My aim in this section is to find the share of Ga replaced by Al at which Ga2AsP (P2_1/m) attains a volume per atom of 22.23 Å³, to within 0.04 Å³. The calculations were done with r2SCAN, using the unnamed code. Calculations are available only at the following settings: 0, 25, 62.5, 75 and 100 %.

A first calculation at 25 % yields 21.87 Å³. This is too low. Since one run does not tell me in which direction to move, I made a second run at 75 %, which gives 22.25 Å³. This meets the target of 22.23 Å³ within the tolerance, which concludes the search. Interpolation between the calculated points places exactly 22.23 Å³ at approximately 72.4 %.